## Finding the pressure at which Nb2C (CdI2 type) reaches a given Fermi velocity

Consider Nb2C (CdI2 type). Calculations with PBEsol in CP2K 2026.2 are used to find the pressure at which its Fermi velocity equals 3.11 ×10⁵ m/s, to within 0.01 ×10⁵ m/s. In this exercise the calculations can be carried out only at the settings 0, 3, 6 and 12 GPa, so the answer must be chosen from among these values.

A first calculation at 3 GPa yields 3.07 ×10⁵ m/s.

The value is below the target. Since one run alone does not show the direction, we try 12 GPa next and obtain 3.19 ×10⁵ m/s.

A straight line through the last two runs reaches the target at about 6.0 GPa. The nearest available setting is 6 GPa, and it gives 3.11 ×10⁵ m/s.

The result is within the tolerance of the target, so we stop here, having made three runs.